**Screening crystals of space group Amm2 for a target density**

Which of 15 crystals of space group Amm2 has a density of 6.853 g/cm³, within 0.300 g/cm³? The density is calculated with PBEsol in VASP for one candidate at a time.

The table lists the mean atomic mass of each candidate, known beforehand.

```
candidate,mean atomic mass (u)
ZrTi3N2,44
Ta3P2C,103
Zr3HfSe8,90
Ag3Ru3Mo2,102
Cd2SeSO8,39
Fe3Co2Ni7,58
Ca2Zr2Te3Se3,88
TiNbAl4,41
Zn3GaNi3As,65
NbWB2,75
La2AlGa3Ni2,79
Sc2Al3GaN6,27
Ba3HfTi2O9,55
Ba2Sr2RhIrO8,62
Sr2YTaO6,54
```

Among crystals of space group Amm2, a higher mean atomic mass mostly goes with a higher density, according to earlier results. The search uses this. First candidate: Ba2Sr2RhIrO8. Its density is 7.211 g/cm³. A candidate with a lower mean atomic mass should bring the value down. The next one is Fe3Co2Ni7, whose mean atomic mass is 58 u, and it gives 9.112 g/cm³. The value for Fe3Co2Ni7 departs from the target, against expectation from mean atomic mass. Other factors matter. The search continues. A candidate with a lower mean atomic mass should bring the value down. The next one is Cd2SeSO8, whose mean atomic mass is 39 u, and it gives 4.658 g/cm³. A straight line through the last two results puts the target at a mean atomic mass of about 48 u. Nearest among those left: ZrTi3N2 (44 u), giving 5.609 g/cm³. Linear estimate: target at mean atomic mass ≈ 51 u. The closest remaining candidate, Sr2YTaO6 at 54 u, gives 6.040 g/cm³. The value is too low. Ba3HfTi2O9, with a higher mean atomic mass of 55 u, comes next and gives 6.892 g/cm³. This crystal satisfies the search for 6.853 g/cm³. Total: six runs.